## Screening of crystals that contain sodium for band gap

The task is to identify which of 12 crystals that contain sodium has a band gap of 8.046 eV, within 0.200 eV. The band gap is calculated for one candidate at a time with rSCAN in GPAW 26.7.0. Structural relaxation was carried out in advance with PBE, not with the method used for the values reported here. For all candidates, the mean atomic mass is available in advance, as given in the following table.

```
candidate,mean atomic mass (u)
Na2S (antifluorite),26.01
NaLiTa2O6 (R3),48.78
Na2TeO (P31m),47.39
Na5Sr2As3 (I4/mmm),51.50
NaLiNb2O6 (R3),31.17
RbNaTiF6 (F-43m),30.03
NaAgO (half-Heusler),48.95
Na2SO (P31m),23.51
Na8TeSeO10 (P1),27.52
NaSnIBr2 (P4/mmm),85.68
NaLi2F3 (I4/mmm),15.64
BaNaGa3P4 (P-43m),54.82
```

Within crystals that contain sodium, earlier results show a smaller band gap for most of those with a higher mean atomic mass. This serves as a guide in choosing among the candidates. The search begins with NaLiNb2O6. Its band gap is calculated as 3.633 eV. The result lies below the target, so NaLi2F3 is taken next because of its lower mean atomic mass of 15.64 u. It gives 8.151 eV. This is the crystal in question, and no further candidates are examined.